I need the pressure at which NiAg2Sn (Heusler) has a lattice parameter a of 6.349 Å, with a tolerance of 0.009 Å. To find it I ran r2SCAN+rVV10 calculations in VASP at several settings. For this check, calculations are possible at 0, 3, 6 and 12 GPa only, and I cannot add intermediate settings.

Starting point: 0 GPa, with a result of 6.417 Å. It is known that pressure usually shortens the lattice parameters. The value I have is too high, so I stepped to 6 GPa on the appropriate side and obtained 6.320 Å. From the last two runs, a linear estimate points to about 4.2 GPa, so I chose 3 GPa as the nearest available setting. It gives 6.365 Å. I have to report that none of the settings fits. 3 GPa and 6 GPa are neighbours and bracket 6.349 Å, but both are outside tolerance. Of the two, 3 GPa is closer at 6.365 Å. A linear estimate between them gives about 4.1 GPa.